Problem: find the share of S replaced by Se at which the lattice parameter a of TaCu3S4 (P-43m) reaches 5.501 Å within 0.008 Å. The lattice parameter a is calculated with PBEsol in VASP. Runs can be performed at 0, 25, 50, 75 and 100 %, and at no other setting.

Starting at 25 %, the result is 5.477 Å.

The value is below the target. To find which way the setting must move, a second run is made at 75 %, which gives 5.560 Å.

Assuming a straight line through the last two results, the target lies near 39 %. The run is made at the closest available setting, 50 %, and gives 5.518 Å.

No available setting meets the tolerance. The target 5.501 Å lies between the results for 25 % and 50 %, which are neighbouring settings, but neither result is close enough. The closer of the two is 50 %, with 5.518 Å. Linear interpolation between the two results reaches the target at about 40 %.